# The density of Ta4CN (P31m) as a function of biaxial strain in the (0001) plane

At which biaxial strain in the (0001) plane does the density of Ta4CN (P31m) reach 15.772 g/cm³, within 0.020 g/cm³? This is answered here by calculations with PBEsol in Quantum ESPRESSO. For reference, the available settings are -1, -0.5, 0, +0.5 and +1 %, and no others.

The first run, at 0 %, gives 15.589 g/cm³.

It is known that stretching a crystal usually lowers its density. With the current value too low, the next setting to try is -0.5 %, which yields 15.686 g/cm³.

A linear estimate from the last two runs puts the target near -0.94 %. The closest setting that can be used is -1 %, and it gives 15.783 g/cm³.

The result meets the target within the tolerance, which ends the search after three runs.